Which strain along [0001] under uniaxial stress brings the mean nearest-neighbour distance of ZnS (P6_3mc) to 2.331 Å, within 0.002 Å, was established by successive PBE calculations with the unnamed plane-wave code. Only the settings -4.5, -3, -1.5 and 0 % can be examined, as the runs are restricted to these values.

The search begins at -1.5 %, where the value is 2.343 Å. Because stretching a crystal usually moves its atoms apart, a result that is too high points to the side of the range where -4.5 % lies, and the run at that setting gave 2.319 Å. A linear estimate based on the two most recent runs places the target near -3.0 %, so the next calculation is made at -3 %, the closest available setting. It yields 2.330 Å. This lies within the tolerance, and the search ended there.